Target for MnBi (NiAs type): a lattice parameter a of 4.237 Å, within 0.006 Å. I change the pressure and calculate each setting with PBEsol in SIESTA 5.4.2. For this, I am restricted to runs at 0, 1.5, 3, 4.5 and 6 GPa.

Run 1 at 1.5 GPa: 4.220 Å.

So far the result is too low. I know that pressure usually shortens the lattice parameters, so the next setting to try was 0 GPa. It gave 4.249 Å.

I found no setting that works. Between the adjacent settings 0 GPa and 1.5 GPa the result passes through 4.237 Å, but neither run is within tolerance. The nearer one is 0 GPa at 4.249 Å. Drawing a straight line between the two results, I would expect the target at roughly 0.6 GPa.